## Crystals of space group C2: picking one by its band gap

Which of these 13 crystals of space group C2 has a band gap of 1.8 eV, within 0.1 eV? We find out by running PBEsol in VASP on one candidate at a time. The table below collects the mean nearest-neighbour distance of each candidate, as earlier calculations give it.

```
candidate      mean nearest-neighbour distance (Å)
Y3Ta2Al3O14                                 1.8576
ZrHf2Si2GeN8                                1.8087
AlGaAg2Te2Se2                               2.5262
Mg3ZnSi4O12                                 1.7049
K2GePbO4                                    2.0769
Cu5Sn                                       2.5875
GaIn3Te2Se2                                 2.7326
MgZn3C4N8                                   1.4193
Sc2AlInN4                                   2.1447
CsRbTiI3Br3                                 2.8689
Li2Ga2TeO3                                  1.9529
Mg2Ge2SbAs3                                 2.5050
Zn6Te5S                                     2.5015
```

For crystals of space group C2, earlier results tell us something useful: when the mean nearest-neighbour distance is larger, the band gap is mostly smaller. So we let the mean nearest-neighbour distance steer the search. Our first calculation, for MgZn3C4N8, gives a band gap of 3.5 eV. That is too high, so we pick a crystal with a larger mean nearest-neighbour distance: Li2Ga2TeO3, at 1.9529 Å, which gives 1.9 eV. This crystal meets 1.8 eV, and we need to look no further.